Here the biaxial strain in the (001) plane is varied until the density of AlGaSe3 (C2/m) comes to 4.656 g/cm³, allowing 0.010 g/cm³ either way. Each run is a PBE calculation in GPAW 26.7.0. Runs can be set up at -1, 0, +1 and +2 %, but not at any setting other than these.

I started at +1 %, which gives 4.725 g/cm³.

Here it helps to recall that stretching a crystal usually lowers its density. The value is currently too high, so the next run uses +2 % and gives 4.652 g/cm³.

That counts as a match for the target, and the search is finished after two runs.